## Which biaxial strain in the plane normal to [001] gives the wanted pressure for TiAl (P4/mmm)

Target: a pressure of 3.4 GPa for TiAl (P4/mmm), within 0.3 GPa. The setting to vary is the biaxial strain in the plane normal to [001]. All runs use PBEsol in the unnamed plane-wave code. Settings are fixed in advance. They are -2.76, -2.15, -1.17, -1.06, -0.82 and +3.15 %, and runs are possible at these only.

First run: at -1.06 %, the value is 1.3 GPa. The value so far is too low. It is known that stretching a crystal lowers the pressure in it. The next setting is therefore -1.17 %. It gives 1.4 GPa. A linear estimate from the last two runs points to about -3.37 %. The closest setting that can be used is -2.76 %. The result there is 3.5 GPa. This is within the tolerance. The search ends.